In this exercise we look for the pressure at which HfO2 (rutile) has a volume per atom of 12.27 Å³, within 0.03 Å³. The calculations are done with WC in Quantum ESPRESSO. In this exercise the calculations can be carried out only at the settings 0, 3, 6 and 12 GPa, so the answer must be chosen from among these values.

A first calculation at 0 GPa yields 12.41 Å³. So far the value is too high. Since pressure lowers the volume per atom, the next setting should lie on the side that corrects this, and we therefore try 6 GPa, which gives 12.10 Å³. A straight line through the last two runs reaches the target at about 2.7 GPa. The nearest available setting is 3 GPa, and it gives 12.25 Å³. The result is within the tolerance of the target, so we stop here, having made three runs.

The following table brings the runs together in the order in which they were made, so the steps of the exercise can be followed at a glance.

```
pressure (GPa)	volume per atom (Å³)
0	12.41
6	12.10
3	12.25
```